# Screening crystals that contain niobium for a target volume per atom

We search 16 crystals that contain niobium for a volume per atom of 24.19 Å³. The tolerance is 0.70 Å³. Candidates are calculated one after the other with PBE in the unnamed plane-wave code. The known mean atomic masses of the candidates are as follows.

| candidate | structure | mean atomic mass (u) |
|---|---|---|
| NaNb | rock salt | 58 |
| NbRe2 | P6/mmm | 155 |
| Nb2H3 | R-3m | 38 |
| NbMo3Te2 | P4/mmm | 106 |
| NbTe3 | P6_3/mmc | 119 |
| Nb2Si | cubic Laves | 71 |
| YbNb2W3 | P6/mmm | 152 |
| Nb3C4 | Pm-3m | 47 |
| NbTe | P6/mmm | 110 |
| NaHf3NbBi3 | Pm-3m | 160 |
| NbMn | zinc blende | 74 |
| ZrNb2C3 | P-3m1 | 52 |
| KNbC | P4/mmm | 48 |
| LaNb4O | P4/mmm | 88 |
| ZrNbGe2 | I4/mmm | 82 |
| NbBiF | P4/mmm | 107 |

The choice follows a trend from earlier results for crystals that contain niobium: where the mean atomic mass is higher, the volume per atom is mostly larger.

We start with ZrNbGe2. It gives 17.87 Å³.

Since this is too low, a crystal with a higher mean atomic mass is taken next: NbTe3, with a mean atomic mass of 119 u, which gives 35.67 Å³.

By a straight line through the last two points, the target lies near a mean atomic mass of 95 u. We take LaNb4O, with 88 u, and obtain 21.97 Å³.

Linear estimate: a mean atomic mass of about 93 u. Nearest remaining candidate: NbMo3Te2, at 106 u. Result: 24.18 Å³.

The result is close enough to 24.19 Å³, so this is the crystal looked for.